### Finding the strain along [11-20] under uniaxial stress that gives WMo2S6 (P3m1) a chosen volume per atom

We want to find the strain along [11-20] under uniaxial stress at which WMo2S6 (P3m1) has a volume per atom of 17.340 Å³, with a tolerance of 0.020 Å³. To do this, we run PBE+D3(BJ) calculations in VASP at several settings. The calculations can only be run at the following settings: -2, -1, 0, +1 and +2 %.

At +2 %, the starting point, the calculation yields 17.426 Å³. The result so far is too high. Since stretching a crystal usually gives it more volume, the next setting should lie on the side that corrects this, so we ran 0 %, which gave 17.237 Å³. From a linear estimate based on the last two runs, about +1.1 % should reach the target. The closest setting available is +1 %, giving 17.334 Å³. That is close enough to the target of 17.340 Å³, and no further runs were needed. In total the search took three runs.